Our task is to find the biaxial strain in the (0001) plane at which ScAl3O6 (P-3m1) has a mean nearest-neighbour distance of 1.881 Å, within 0.001 Å. We shall do this by running rigid-ion Morse calculations in LAMMPS 22 Jul 2025. Only the following settings are available for the runs: -3, -2, -1 and 0 %.

At 0 %, the first run comes out at 1.889 Å.

With the value currently too high, we can use the fact that stretching a crystal usually moves its atoms apart. This points us to -1 %, which gives 1.887 Å.

We moved in the right direction, but not by enough. The next run is further on, at -2 %, and gives 1.886 Å.

Since the last step did not go far enough, we carry on in the same direction to -3 % and obtain 1.881 Å.

That is close enough to the target of 1.881 Å, and we can stop.